The volume per atom of LaCuSeO (P4/nmm) should come to 17.52 Å³, within 0.02 Å³. The question is which biaxial strain in the (110) plane achieves this, and AM05 calculations in SIESTA 5.4.2 settle it. Runs were possible at a fixed set of values, namely -1.5, -1, -0.5 and 0 %.

At 0 %, the first calculation yields 17.74 Å³. So far the value is too high. Physics tells us that stretching a crystal usually gives it more volume. That points the search toward −1 %. The run there gives 17.52 Å³. That counts as a match for 17.52 Å³. The search stops after two runs.